Finding the pressure that gives W2TeO9 (Cmmm) a chosen mean nearest-neighbour distance

The target is a mean nearest-neighbour distance of 1.8933 Å for W2TeO9 (Cmmm), within 0.0010 Å, and the variable to adjust is the pressure. Each run was a calculation with PET-OMAD-S in UPET. The calculations were limited to the settings 0, 2.5, 5 and 10 GPa. Any answer therefore refers to one of these values rather than to a point in between.

Starting at 0 GPa gives a value of 1.9077 Å. It is known that pressure usually brings the atoms closer together. As the result up to this point was too high, this pointed towards 2.5 GPa, which gave 1.9006 Å. A straight line through the last two runs reaches the target at about 5.1 GPa. The nearest available setting is 5 GPa, which gives 1.8939 Å. This lies close enough to the target of 1.8933 Å, and the search was therefore stopped after three runs.